### Tuning the in-plane stress of NbAs (I4_1md) by changing the biaxial strain in the (001) plane

For NbAs (I4_1md), we looked for the biaxial strain in the (001) plane at which the in-plane stress was 5.490 GPa, give or take 0.600 GPa. We ran WC in Quantum ESPRESSO at one setting after another. We could only run calculations at -2, -1, +1 and +2 %, so we limited the search to these settings.

At -1 %, the first calculation gave -3.166 GPa. We were too low at this stage. Since more stretching needs more tensile stress, we moved to +1 %, on the side that should correct this. That run gave 3.175 GPa.

The last two runs defined a straight line, which met the target at about +1.7 %. We chose +2 % as the nearest setting, and it gave 5.878 GPa. That result fell within the tolerance of the target, and we ended the search after three runs.